Question: at which strain along [111] under uniaxial stress does BP (zinc blende) reach a minimum direct gap of 3.054 eV, to within 0.030 eV? The answer comes from r2SCAN calculations run in Quantum ESPRESSO 7.5. For the structures, we relied on a prior relaxation with PBEsol. The available runs cover -4.5, -3, -1.5 and 0 %, and nothing in between or beyond.

The search begins at 0 %, with a result of 3.608 eV. An extreme setting was tried first. The value there is too high. Only one direction is left open. Setting -3 % is run next. It yields 3.247 eV. Going by a straight line through the last two runs, the target should be at about -4.6 %. Running at the nearest setting, -4.5 %, gives 3.059 eV. That is within the tolerance, so the search stops here.